# Finding the pressure that gives ZrHf2O6 (P-3m1) the mean nearest-neighbour distance I want

The aim is to locate the pressure for which the mean nearest-neighbour distance of ZrHf2O6 (P-3m1) comes to 2.162 Å within 0.002 Å, using PET-OMAD-S in UPET. Runs are only possible at 0, 5, 10 and 15 GPa, so the answer has to come from one of those settings.

The first run, at 0 GPa, gives 2.175 Å.

At this point the result is too high. We know that pressure usually brings the atoms closer together, so the search moves to 5 GPa, and that run gives 2.162 Å. This is close enough to the target of 2.162 Å, and the search ends after two runs.